Goal: a formation energy of −0.59 eV/atom, within 0.03 eV/atom, among 9 crystals of space group P6_222. Method: PBEsol in the unnamed code, applied to one candidate after another. Previous calculations already give one property for each candidate. That property is the mean nearest-neighbour distance. The table shows it.

```json
[
  {"candidate": "Al2Sn", "mean nearest-neighbour distance (Å)": 2.9419},
  {"candidate": "MoPb2", "mean nearest-neighbour distance (Å)": 2.9531},
  {"candidate": "TaGe2", "mean nearest-neighbour distance (Å)": 2.6528},
  {"candidate": "VGe2", "mean nearest-neighbour distance (Å)": 2.5759},
  {"candidate": "SrPt2Si", "mean nearest-neighbour distance (Å)": 2.5473},
  {"candidate": "Al2W", "mean nearest-neighbour distance (Å)": 2.6418},
  {"candidate": "WGe2", "mean nearest-neighbour distance (Å)": 2.6434},
  {"candidate": "NbGe2", "mean nearest-neighbour distance (Å)": 2.6587},
  {"candidate": "MoSi2", "mean nearest-neighbour distance (Å)": 2.5512}
]
```

Earlier results for crystals of space group P6_222 show a trend. Those with a larger mean nearest-neighbour distance mostly have a higher formation energy. We use this to guide the choice.

First candidate: SrPt2Si, with a formation energy of −0.97 eV/atom.

The last result is too low. So the next candidate has a larger mean nearest-neighbour distance: NbGe2, at 2.6587 Å. It gives −0.45 eV/atom.

The linear estimate from the last two results is a mean nearest-neighbour distance of about 2.6287 Å. Among the remaining candidates, Al2W is nearest, with 2.6418 Å. The result is −0.01 eV/atom.

This goes against the rule of thumb: Al2W lies further from the target. The mean nearest-neighbour distance alone does not decide the outcome. We go on. We are above the target. We pick a crystal with a smaller mean nearest-neighbour distance. That is MoSi2, with 2.5512 Å, and it gives −0.58 eV/atom.

The target was −0.59 eV/atom. This crystal meets it, so the search stops here.